The question is which of 14 crystals of two elements has a density of 3.46 g/cm³, within 0.50 g/cm³. Candidates were calculated one after another with SCAN using VASP 6.6.1.

Known values of mean atomic mass for the candidates are given in the table.

\begin{tabular}{lr}
\hline
candidate & mean atomic mass (u) \\
\hline
ScSi (rock salt) & 36.52 \\
YSb (rock salt) & 105.33 \\
Al2O3 (P-3m1) & 20.39 \\
HfBe2 (P6/mmm) & 65.50 \\
HfO2 (fluorite) & 70.16 \\
TaF3 (ReO3 type) & 59.49 \\
PtB (rock salt) & 102.95 \\
CsMg3 (Pmm2) & 51.46 \\
FeO (rock salt) & 35.92 \\
TiAu (WC type) & 122.42 \\
AlN (P6\_3/mmc) & 20.49 \\
CoP (P4/mmm) & 44.95 \\
Au2Pb (cubic Laves) & 200.38 \\
BaTe (rock salt) & 132.47 \\
\hline
\end{tabular}

For crystals of two elements, earlier results indicate that the density is mostly higher where the mean atomic mass is higher. This was taken into account when the candidates were chosen.

The calculation for YSb, taken first, gave 5.90 g/cm³. This result is too high, so a candidate with a lower mean atomic mass was taken next: HfO2, with a mean atomic mass of 70.16 u. It gave 10.97 g/cm³. For HfO2, the value departed from the target, showing that the mean atomic mass is not all that matters. The search went on. A crystal with a lower mean atomic mass was needed after this high value, and Al2O3, at 20.39 u, was calculated, giving 2.94 g/cm³. The two most recent results, joined by a straight line, point to a mean atomic mass of roughly 23.61 u. AlN, with 20.49 u, is the nearest remaining candidate, and its calculation gave 3.53 g/cm³. The result matches the target of 3.46 g/cm³, and the search among the crystals was ended.